At which pressure does the isotopically pure lattice thermal conductivity at 300 K of SrSe (rock salt) reach 26.67 W/(m K), within 0.70 W/(m K)? We answer this with PET-OMat-S calculations in UPET 0.3.1. Calculations can be done at 0, 2, 4 and 6 GPa only.

The first run, at 4 GPa, gives 22.45 W/(m K). This is too low. One run does not show which way to go, so a second run is made at 6 GPa. It gives 26.99 W/(m K). This value is within the tolerance of the target. The search took two runs in total. An interpolation between runs puts the exact value of 26.67 W/(m K) at about 5.86 GPa.